For Y2InPdSn4 (P4/mmm), the question is at which strain along [110] under uniaxial stress the transverse strain reaches 0.98 %, within 0.10 %. Calculations with PBEsol in VASP answer it one run at a time. The calculations can only be carried out at a fixed set of settings, namely -3, -1.5, +1.5 and +3 %.

We begin at +3 %, which gives −1.00 %. The value so far is too low. Since a crystal that is stretched in one direction usually shrinks across it, the next setting to try is +1.5 %, on the side this points to. It gives −0.51 %.

Drawing a straight line through the two most recent results points to about −3.1 %. We take the closest setting, −3 %, and get 1.02 %. With this, the target of 0.98 % is met within the tolerance, and no further runs are needed.